I ask which of 13 aluminium-doped crystals has a maximum gap near the Fermi level of 1.921 eV, within 0.200 eV, and calculate the maximum gap near the Fermi level for one candidate at a time with PBEsol in VASP 6.6.1.

Earlier calculations give the following values of distance to the site's neighbours for the candidates.

| candidate | crystal structure | defect | mean distance to neighbours (Å) |
|---|---|---|---|
| MgZnCd2Se4 | Cm | Al-doped, cell of 32 atoms | 2.423 |
| GeO2 | P4_2/mnm | Al-doped, cell of 24 atoms | 1.896 |
| Si5Ge | P2/m | Al-doped, cell of 24 atoms | 2.433 |
| Zn3CdSeS3 | P3m1 | Al-doped, +3% biaxial strain in the (0001) plane, cell of 32 atoms | 2.343 |
| Sn2SeS3 | Imm2 | Al-doped, cell of 24 atoms | 2.501 |
| Sc4GaN5 | R-3m | Al-doped, cell of 40 atoms | 2.121 |
| Ga2InN3 | P3m1 | Al-doped, cell of 36 atoms | 1.932 |
| Si3SnO8 | Pmmm | Al-doped, cell of 36 atoms | 1.893 |
| ZrSiO4 | F-43m | Al-doped, cell of 24 atoms | 1.749 |
| GaN | wurtzite | Al-doped, cell of 36 atoms | 1.900 |
| Ga3AsP2 | P3m1 | Al-doped, cell of 24 atoms | 2.376 |
| CaZnF4 | Cmmm | Al-doped, cell of 24 atoms | 1.845 |
| CdHgS2 | R3m | Al-doped, cell of 28 atoms | 2.296 |

Among aluminium-doped crystals, a larger distance to the site's neighbours has mostly gone with a smaller maximum gap near the Fermi level in earlier results. I let this guide which candidate to try.

I start with Al-doped CaZnF4 and obtain 4.304 eV. The value exceeds the target. Next comes Al-doped CdHgS2, with a larger distance to the site's neighbours of 2.296 Å, and it gives 0.306 eV. A linear estimate from the last two results places the target near a distance to the site's neighbours of 2.114 Å. The closest remaining candidate is Al-doped Sc4GaN5 (2.121 Å). It gives 0.205 eV. With Al-doped Sc4GaN5 the value moved the wrong way, which shows that distance to the site's neighbours is not the only factor. I carry on. Since the result lies below the target, I choose a candidate with a smaller distance to the site's neighbours. It is Al-doped Si3SnO8 (1.893 Å), and the result is 3.105 eV. On a straight line through the last two results the target lies at a distance to the site's neighbours of about 1.986 Å, so I go to Al-doped Ga2InN3, which comes nearest among the rest at 1.932 Å. It yields 0.354 eV. That is too low, so I turn to a crystal with a smaller distance to the site's neighbours: Al-doped GeO2, whose distance to the site's neighbours is 1.896 Å. It gives 1.994 eV. This crystal fits 1.921 eV, and it ends the search after six runs.